# The search for a specified formation energy among crystals that contain niobium

The task is to find, among 12 crystals that contain niobium, a crystal whose formation energy is -1.947 eV/atom, with a tolerance of 0.050 eV/atom. Each candidate is calculated in turn using r2SCAN in GPAW.

The table below lists the mean nearest-neighbour distance of each candidate, taken from earlier calculations.

| candidate | structure | mean nearest-neighbour distance (Å) |
|---|---|---|
| Nb2Ru9Mo | P4/mmm | 2.7082 |
| Rb2NbBiO6 | Fm-3m | 2.1892 |
| NbS | P6_3/mmc | 2.4011 |
| NbW2Mo | Pm | 2.7567 |
| Nb3Al2W3 | Pmm2 | 2.5922 |
| NbRh | P4/mmm | 2.7929 |
| Nb6PtRh | P4/mmm | 2.7451 |
| TaNb2Al2W3 | C2 | 2.6051 |
| Ta2NbN3 | R32 | 2.2213 |
| Nb2Cd3P4 | P-43m | 2.5080 |
| TaNb | P4/nmm | 2.8609 |
| TaNb5N6 | P-62m | 2.1998 |

Since earlier results for crystals that contain niobium show the formation energy mostly to be higher when the mean nearest-neighbour distance is larger, the candidates are chosen with this in mind. First, Ta2NbN3 is calculated, giving -1.333 eV/atom. The result is above the target. We therefore move to a smaller mean nearest-neighbour distance and take Rb2NbBiO6 (2.1892 Å), which gives -1.956 eV/atom. Since this agrees with -1.947 eV/atom, the crystal sought has been found, after two runs.